The task is to find the strain along [11-20] under uniaxial stress that brings the mean nearest-neighbour distance of HfSnSe2S2 (P3m1) to 2.631 Å within 0.001 Å. I use rVV10 in the unnamed code for each run. I can only carry out calculations at -2.25, -1.5, -0.75 and 0 % and at no other setting.

The first run, at 0 %, gives 2.648 Å.

So far the value is too high. From physics, stretching a crystal usually moves its atoms apart. I therefore continue with -1.5 %, and the result is 2.637 Å.

The straight line through the last two runs crosses the target at about -2.32 %. I therefore calculate at -2.25 %, the nearest setting, which yields 2.632 Å.

With this I have met the target of 2.631 Å after three runs.